There are 11 candidates, all crystals of space group R3. The goal is a Young's modulus of 190.7 GPa, with a tolerance of 6.0 GPa. Calculations use PET-MAD-S 1.6 in UPET 0.3.1, one crystal at a time. Earlier calculations give the volume per atom of each candidate:

```
candidate,volume per atom (Å³)
Ag3SBr,22.771
Pt4Bi7Sb,25.469
MgCdSn2O6,12.074
Ag3SCl,21.899
Zr3Ge3N8,12.574
Pt4Pb7Sb,25.535
AlGa2InS6,18.884
Ru4SiPb3,17.764
W2MoN3,11.846
AlGaIn2S6,19.834
Ag3SI,23.950
```

For crystals of space group R3, volume per atom and Young's modulus tend to move in opposite directions. Earlier results show a larger volume per atom mostly paired with a lower Young's modulus. This steers the choice. First up: Ag3SI, with a calculated Young's modulus of 27.6 GPa. This undershoots. The search turns to W2MoN3, whose volume per atom is smaller at 11.846 Å³. The result is 188.2 GPa. This is the crystal sought. The search ends after two runs.